The task was to find the pressure at which the lattice parameter c of Ru (hcp) reached 4.2435 Å, within 0.0010 Å. This was determined with vdW-DF-cx calculations in Quantum ESPRESSO. No runs could be made outside the settings 0, 2, 4 and 8 GPa.

The search started at 0 GPa, which gave 4.2587 Å. It was known that pressure usually shortens the lattice parameters. As the current value was too high, the search moved to 2 GPa, which gave 4.2513 Å. A linear estimate from the last two results put the target at about 4.1 GPa. The run was made at 4 GPa, the closest setting, and gave 4.2440 Å. The tolerance was met, and the search ended here.